# The share of Ge replaced by Si that brings Ge (diamond) to the wanted longitudinal speed of sound

You want to know what share of Ge replaced by Si brings the longitudinal speed of sound of Ge (diamond) to 4.825 km/s, give or take 0.050 km/s. I find out with PET-OMAD-S in UPET. I can run the calculations at 0, 12.5, 50, 87.5 and 100 % and at no other settings.

The first result, at 50 %, is 5.928 km/s. The value is too high. With only one run I cannot tell the direction, so I try 12.5 % next and get 4.942 km/s. Since the last step goes the right way without getting there, I try 0 %, further on, and get 4.681 km/s. Although 4.825 km/s falls between the results for the neighbouring settings 0 % and 12.5 %, neither of them comes within the tolerance, so the search ends without a match. Of the two, 12.5 % comes closest with 4.942 km/s, and interpolating linearly between them puts the target near 7 %.